We search for the strain along [100] under uniaxial stress that brings the mean nearest-neighbour distance of La4B2N5 (C2/m) to 1.9438 Å ± 0.0007 Å, using CHGNet 0.3.0 in the chgnet package. The accessible settings are limited to -1.6, -0.8, 0, +0.8 and +1.6 %.

At 0 %, the first calculation yields 1.9373 Å. The search moves to +1.6 %, because the value is too low and stretching a crystal usually moves its atoms apart. The result there is 1.9452 Å.

The results at 0 % and +1.6 % bracket the target. A run at +0.8 %, in between, yields 1.9435 Å. That matches the target of 1.9438 Å within the tolerance, and the search stops here.